Which of 14 crystals with the zinc-blende structure has a maximum zone-centre phonon frequency without LO shift of 108.1 cm⁻¹, within 20.0 cm⁻¹? The maximum zone-centre phonon frequency without LO shift is calculated for one candidate at a time with PBEsol in VASP 6.6.1. The bulk modulus of each candidate is known from earlier calculations and is listed below.

```
candidate	bulk modulus (GPa)
AlSb	54
GePb	42
CuS	97
AlP	87
NiN	238
SnC	134
CdSe	52
HgS	60
LiI	16
AlAs	72
CuI	49
CdS	61
AgBr	37
AlN	202
```

Within crystals with the zinc-blende structure, earlier work shows that a higher maximum zone-centre phonon frequency without LO shift is mostly found together with a higher bulk modulus, and candidates are chosen accordingly.

The search begins with AlAs, which gives 353.4 cm⁻¹. The result exceeds the target. The next candidate is therefore AgBr, whose bulk modulus is lower at 37 GPa, and it yields 115.5 cm⁻¹. With the target of 108.1 cm⁻¹ met within the tolerance, the search ends here, after two runs, with this crystal.